Among 15 crystals that contain niobium, one is sought whose formation energy equals −2.688 eV/atom to within 0.100 eV/atom. Candidates are calculated in turn with PBE, using VASP 6.6.1.

Known in advance for all candidates is the mean atomic mass, as listed here:

```
candidate,structure,mean atomic mass (u)
NaNbO3,R-3,32.78
Mg2NbO4,Imma,29.36
ZrNbC,P3m1,65.38
Na4NbSbAs4,I222,60.63
NbIr2MoO8,Pm,58.44
Ti2NbRu3,P4/mmm,81.97
TaNb2VSe8,Cmmm,87.46
Ta2NbVGe2,P3m1,108.50
Nb4FeC3,P6_3/mmc,57.94
ZrNbN2,P-6m2,53.04
Zr3Nb2N5,R-3m,52.95
Nb3CN2,P-6m2,53.12
NbSiN2,I4_1/amd,37.25
TaNb4N5,P-6m2,62.26
NbW3C4,P4/mmm,86.56
```

For crystals that contain niobium, previous results indicate that the formation energy is mostly higher where the mean atomic mass is higher. The choice of the next candidate is based on this trend.

1. NbSiN2 is calculated first and gives −0.253 eV/atom.
2. The value lies above the target. The search therefore turns to Mg2NbO4, whose mean atomic mass of 29.36 u is lower, and obtains −2.657 eV/atom.

This crystal therefore meets the requirement, and the search ends.